**Screening crystals of space group P4/nmm for a target longitudinal speed of sound**

This search looks among 14 crystals of space group P4/nmm for one with a longitudinal speed of sound of 2.944 km/s, within 0.200 km/s. Candidates are calculated one by one with PBEsol in VASP. We start from known values of the volume per atom. Earlier calculations give them for all candidates, as listed below.

| candidate | volume per atom (Å³) |
|---|---|
| ZrSeO | 14.63 |
| NaFeAs | 17.06 |
| NaCdSb | 26.83 |
| NbSiAs | 15.85 |
| LiBeAs | 14.17 |
| RbCdSb | 33.15 |
| KMgBi | 33.00 |
| YScN2 | 12.85 |
| KMnBi | 29.44 |
| NaAlSi | 20.53 |
| HfSnSe | 21.02 |
| TaNb | 17.56 |
| ZrTiAg | 18.46 |
| HfSiS | 16.16 |

Among crystals of space group P4/nmm, a larger volume per atom mostly goes with a lower longitudinal speed of sound. This follows from earlier results and guides the search.

NaAlSi is the first candidate. It gives 5.767 km/s.

The result is above the target. The next choice is KMgBi, with a larger volume per atom of 33.00 Å³. It gives 2.950 km/s.

This crystal is the one we looked for. The search ends here.